Among 11 crystals of four elements, a crystal with a density of 5.45 g/cm³, within 0.20 g/cm³, is sought. The candidates are calculated individually with MACE-MPA-0 in MACE. The candidates and their mean atomic mass, which is already known, are given below.

\begin{tabular}{lr}
\hline
candidate & mean atomic mass (u) \\
\hline
K2MgSnO4 (F-43m) & 35.7 \\
PtIrRu3Si5 (P4mm) & 83.1 \\
Zn3CdTe2Se2 (P-4m2) & 90.2 \\
Sr2OsS2O2 (Imm2) & 65.9 \\
SiGe2SnO8 (C2) & 35.0 \\
YSc2In2N5 (Immm) & 47.8 \\
SiGe2PbS5 (Cm) & 60.1 \\
TiMnBiAs (P3m1) & 96.7 \\
ErBi2ClO4 (P4/mmm) & 85.6 \\
CuBiSCl2 (Cmcm) & 75.1 \\
Mg2ZnHgO4 (I4mm) & 47.3 \\
\hline
\end{tabular}

Previous calculations on crystals of four elements show that a higher density is mostly found together with a higher mean atomic mass. The next candidate is chosen with this in mind.

The first candidate is K2MgSnO4, with a density of 2.66 g/cm³. The last value being too low, SiGe2PbS5 follows, with a higher mean atomic mass of 60.1 u. It returns 4.37 g/cm³. Drawing a straight line through the last two points gives a mean atomic mass of approximately 75.5 u. Among the candidates not yet calculated, CuBiSCl2 (75.1 u) is nearest, and it gives 5.46 g/cm³. This crystal therefore meets the requirement, and the search concludes after three runs.